### Search for a target median optical transition energy among crystals that contain magnesium

Which of 9 crystals that contain magnesium has a median optical transition energy of 4.2 eV, within 0.2 eV? To answer this, the median optical transition energy is calculated for one candidate at a time with PBEsol in VASP. The following table lists the minimum direct gap of each candidate, known from earlier calculations.

```
candidate           minimum direct gap (eV)
Mg3BN3 (P4/mmm)                        0.37
MgGe2SeS2 (I4/mmm)                     0.42
MgSe (rock salt)                       2.51
Mg4ZnSnO6 (P-3m1)                      1.07
MgSn2SeS2 (I4/mmm)                     0.32
Mg4ZnCdO6 (P-3m1)                      2.19
Mg2InAgS4 (I-42m)                      1.63
MgGeP2 (I-42d)                         1.29
Mg2SiSnAs4 (I-4)                       1.02
```

Earlier results for crystals that contain magnesium show that those with a larger minimum direct gap mostly have a higher median optical transition energy, and this guides the choice.

For the first candidate, Mg2SiSnAs4, the median optical transition energy comes out as 3.5 eV. A larger minimum direct gap is needed after this low result, and MgGeP2, at 1.29 eV, is calculated next, giving 4.1 eV. In total two runs were needed to find the crystal that was looked for.